### Which of the crystals that contain scandium has the basal-plane lattice thermal conductivity at 300 K we are after?

In this exercise, we search 8 crystals that contain scandium for one with a basal-plane lattice thermal conductivity at 300 K of 8 W/(m K), to within 1 W/(m K). Each candidate is calculated separately with PET-OMAD-S in UPET 0.3.1. The table below lists the transverse speed of sound for each candidate, taken from earlier calculations.

| candidate | structure | transverse speed of sound (km/s) |
|---|---|---|
| Sc2InN3 | P-3m1 | 4.42 |
| CsScSe2 | R-3m | 2.26 |
| ScAl2GaN4 | R-3m | 5.68 |
| ScGaInN3 | P3m1 | 3.71 |
| Sc2AlN3 | P-3m1 | 5.86 |
| YSc2In2N5 | R-3m | 4.14 |
| Sc2GaN3 | P-3m1 | 4.44 |
| Sc2AlIn2N5 | R-3m | 4.26 |

For crystals that contain scandium, a higher transverse speed of sound mostly goes with a higher basal-plane lattice thermal conductivity at 300 K, according to earlier results. This helps us decide which candidate to try.

We start with CsScSe2. Its basal-plane lattice thermal conductivity at 300 K is 3 W/(m K). That is too low, so the next candidate should have a higher transverse speed of sound: ScGaInN3, with 3.71 km/s. It gives 6 W/(m K). A linear estimate gives a transverse speed of sound of about 4.68 km/s for the target. The nearest remaining candidate is Sc2GaN3 (4.44 km/s), which gives 11 W/(m K). From a linear estimate based on the last two runs, the target should lie at a transverse speed of sound near 4.00 km/s. The closest candidate left is YSc2In2N5, with 4.14 km/s. Its result is 8 W/(m K). That is close enough to the target of 8 W/(m K), so the search ends with this crystal after four runs.